Among 10 crystals that contain palladium, one with an elastic constant C11 of 229.30 GPa (tolerance 7.00 GPa) is sought. Candidates are calculated one after the other with SevenNet-l3i5 in SevenNet. The table below gives the formation energy of the candidates, as obtained in earlier calculations.

```
candidate           formation energy (eV/atom)
VPd3 (Cu3Au type)                       −0.229
CuPd5Sn6 (P-3m1)                        −0.418
MnCoPd3Pt3 (P-4m2)                      −0.177
CoNi6Pd (R-3m)                           0.106
GaNiCuPd (F-43m)                        −0.327
AgAu2Pd (P-6m2)                         −0.056
V6FePd (Pm-3)                           −0.151
HfPd4Ge (P-6m2)                         −0.621
Co3Ni2Pd5 (P3m1)                         0.073
Cd7Pd3 (Im-3m)                          −0.226
```

The choice of candidates is guided by earlier results for crystals that contain palladium, in which a higher formation energy mostly came with a higher elastic constant C11.

The search begins with MnCoPd3Pt3. Its calculated elastic constant C11 is 263.34 GPa.

Since the value is too high, the next candidate is VPd3, with a lower formation energy of −0.229 eV/atom. Its result is 234.00 GPa.

This crystal is the one sought, and the search ends with two runs in total.